**Search for the share of Al replaced by B that yields a target density in Al6P5N (P31m)**

The share of Al replaced by B at which the density of Al6P5N (P31m) reaches 3.030 g/cm³, within 0.030 g/cm³, is determined from PBE calculations performed with VASP. Runs could be performed at 0, 33.3, 66.7, 83.3 and 100 % only.

The search is started at 33.3 %, where 2.641 g/cm³ is obtained. Since the value is too low and its dependence on the setting is not yet known, a run at 0 % is added, giving 2.453 g/cm³. Since the previous step increased the deviation, a run on the opposite side, at 66.7 %, is performed and gives 2.843 g/cm³. A straight line through the last two runs reaches the target at about 99 %. The nearest available setting, 100 %, gives 3.033 g/cm³. With this value, the target of 3.030 g/cm³ is reached within the tolerance after four runs, and the search was stopped.

The calculations described above are collected below, ordered as they were performed.

| share replaced (%) | density (g/cm³) |
|---|---|
| 33.3 | 2.641 |
| 0 | 2.453 |
| 66.7 | 2.843 |
| 100 | 3.033 |